### Tuning the volume per atom of LaScAl2O6 (P4/mmm) by pressure

To find the pressure at which LaScAl2O6 (P4/mmm) has a volume per atom of 10.21 Å³ within 0.04 Å³, runs at several settings are calculated with PBE in GPAW 26.7.0. Calculations are available only at 0, 5, 10 and 20 GPa.

The calculation at 0 GPa, the first in the series, gives 10.45 Å³.

So far the value is too high. It is known that pressure lowers the volume per atom, and this points to 10 GPa as the next setting. The calculation there gives 9.98 Å³.

A linear estimate from the two latest runs gives about 5.1 GPa. Running at 5 GPa, the closest available setting, yields 10.20 Å³.

This meets the target of 10.21 Å³ within the tolerance, which ends the search.